To find the strain along [100] under uniaxial stress that gives AlGa3In2As6 (Cm) a uniaxial stress of -1.1 GPa (within 0.2 GPa), we ran a series of PBEsol calculations in VASP 6.6.1. For this question, the choice is limited to -2, -1, +1 and +2 %, since those are the only settings at which runs are possible.

A first calculation at +2 % returns 2.1 GPa. At this point the result is too high. It is known that more stretching needs more tensile stress. Following that, the next run uses +1 %, and the value there is 1.1 GPa.

Fitting a straight line to the last two runs gives about -1.2 %. The nearest available setting, -1 %, yields -1.1 GPa. That meets the target within the tolerance, which ends the search after three runs.